## Candidates for a target formation energy among crystals of space group R3 that contain silicon

Which of 9 crystals of space group R3 that contain silicon has a formation energy of -0.44 eV/atom within 0.03 eV/atom? Candidates are calculated one at a time with MACE-MPA-0 in MACE. Candidate volumes per atom from earlier calculations are tabulated below.

```
candidate   volume per atom (Å³)
Si7Ge                     18.745
Co3PtSi4                  11.703
Si5Ge2SnC4                14.644
Ni3PtSi4                  12.101
Mg2ZrSiO6                 10.320
Ru4Si3Ge                  13.554
Si5SnC6                   11.427
Co3MoSi3Ge                12.168
Co3WSi3Ge                 12.207
```

Within crystals of space group R3 that contain silicon, earlier results link a larger volume per atom to a higher formation energy in most cases. The selection relies on this.

The first candidate is Co3WSi3Ge, with a formation energy of -0.33 eV/atom.

The last value is too high. Moving to a smaller volume per atom, the next candidate is Co3PtSi4, with 11.703 Å³. It gives -0.52 eV/atom.

The result is below the target, so the next candidate has a larger volume per atom: Ni3PtSi4, at 12.101 Å³. It gives -0.43 eV/atom.

This crystal satisfies the requirement, so no further candidates are checked. Total: three runs.